**AlP (zinc blende): finding the strain along [110] under uniaxial stress that gives a chosen transverse strain**

The task is to find the strain along [110] under uniaxial stress that gives AlP (zinc blende) a transverse strain of -0.18 %, to within 0.04 %. The transverse strain is calculated with PBEsol in Quantum ESPRESSO. Only the settings -1.6, -0.8, +0.8 and +1.6 % can be computed.

We begin at +1.6 %. The result is -0.43 %. At this stage the value is too low. Because a crystal that is stretched in one direction usually shrinks across it, the search moves to -0.8 %. The result is 0.21 %.

A linear estimate from the last two runs puts the target near +0.66 %. We run at +0.8 %, the closest available setting, and obtain -0.21 %. This lies within the tolerance. The search ends here.